This section searches 12 films that contain tin for one whose ionisation energy is 7.814 eV, within 0.100 eV. Each candidate is calculated separately with PBE in GPAW. The band gap of each candidate, known from earlier calculations, is listed in the following table.

| candidate | crystal structure | film | band gap (eV) |
|---|---|---|---|
| GeSnO4(001) | I4_1/a | 8.2 Å | 1.095 |
| SrSnTe2(001) | – | 13 Å, Sn at the surface | 0.790 |
| MgSnAs2(11-20) | – | 9 Å, As at the surface | 0.580 |
| Ba2Sn(010) | Pnma | 11.4 Å | 0.211 |
| GeSnS2(010) | Cm | 5.9 Å | 0.678 |
| Ge2SnTe2S(010) | Cm | 4.2 Å | 1.020 |
| SnS2(001) | Fd-3m | 13.2 Å | 0.833 |
| Ge5Sn5H4(110) | – | 11 Å, H-capped, H at the surface | 0.331 |
| Mg2Sn(111) | antifluorite | 7.9 Å | 0.454 |
| Si2SnC3(100) | Imm2 | 9.7 Å | 0.332 |
| Ge2SnTeSe2(11-20) | P3m1 | 6.2 Å | 0.653 |
| GeSnTeS(010) | Cm | 8.4 Å | 0.843 |

In selecting candidates, use was made of the observation that films that contain tin with a larger band gap mostly have a higher ionisation energy, according to earlier results.

For the first candidate, Si2SnC3(100), the ionisation energy comes out as 5.109 eV. This result is too low, so a crystal with a larger band gap is taken next: GeSnTeS(010), with 0.843 eV. It gives 4.738 eV. GeSnTeS(010) does not follow the rule of thumb, as its result lies further from the target. Factors other than the band gap thus contribute. The search proceeds. Since the result is too low, GeSnO4(001) is chosen next for its larger band gap of 1.095 eV. Its calculated value is 7.806 eV. Its value lies within the tolerance, and it is thus the crystal sought.